At which pressure does ScN (rock salt) have a bulk modulus of 226.4 GPa? Tolerance 1.0 GPa. Runs use PBEsol in VASP 6.6.1. We can compute at 0, 1.5, 3 and 6 GPa and at no other settings.

Run 1, at 6 GPa, gives 238.4 GPa. Too high at the first run, which sat at the edge of the settings. So we can only go one way. The next run uses 1.5 GPa. Result: 220.2 GPa. A line through the last two points hits the target near 3.0 GPa. Closest option is 3 GPa. Got 226.3 GPa. This is within the tolerance of the target. The search ends.